Using PBEsol in the unnamed code, we search for the share of Si replaced by Hf at which the lattice parameter b of Si2GeSnO8 (Imm2) equals 6.31 Å within 0.02 Å. You can only run the calculation at the following settings: 0, 25, 50, 75 and 100 %.

We start at 25 % and get 6.40 Å.

The result is too high, but a single run cannot tell us which way to move. A second run at 50 % gives 6.52 Å.

From a straight line through the last two points, the target should lie near 6 %. The closest setting we can use is 0 %, and there the result is 6.32 Å.

We are within the tolerance now, so the search stops here after three runs.

Here are all of these runs together, in the order we carried them out.

| share replaced (%) | b (Å) |
|---|---|
| 25 | 6.40 |
| 50 | 6.52 |
| 0 | 6.32 |